### A search over crystals that contain potassium for a given transverse speed of sound

Which of these 16 crystals that contain potassium has a transverse speed of sound of 2.6 km/s, within 0.1 km/s? To find out, I calculate the transverse speed of sound for one candidate at a time with PBEsol in VASP. We already have the volume per atom of each candidate from earlier calculations. I have listed them here:

| candidate | structure | volume per atom (Å³) |
|---|---|---|
| KRh2P2 | I4/mmm | 19.432 |
| KScTe2 | R-3m | 31.396 |
| KZn4As3 | P4/mmm | 21.250 |
| KHCl2 | I4/mcm | 23.091 |
| CsKI2 | P4/mmm | 50.531 |
| KLaTe2 | R-3m | 37.682 |
| KAuO2 | P2_1/c | 15.962 |
| KMnAgS2 | I-4m2 | 21.825 |
| KAuSe | Cmcm | 29.256 |
| KNa | CsCl type | 52.032 |
| K4H3F | Pm-3m | 20.783 |
| K4ZnP2 | R-3m | 33.303 |
| KLiZnTe2 | I-4m2 | 27.673 |
| CsK3F4 | Pm-3m | 21.217 |
| K4IF3 | Pm-3m | 28.118 |
| KLuTe2 | R-3m | 33.261 |

Among crystals that contain potassium, a larger volume per atom has mostly gone with a lower transverse speed of sound in earlier results. That helped decide which candidate to try.

The first candidate was K4IF3, with a transverse speed of sound of 2.0 km/s. Since the result is below the target, I moved to a smaller volume per atom and took KRh2P2 (19.432 Å³), which gave 2.7 km/s. Since that is close enough to 2.6 km/s, this crystal is the one the search was meant to find, and the search ends after two runs.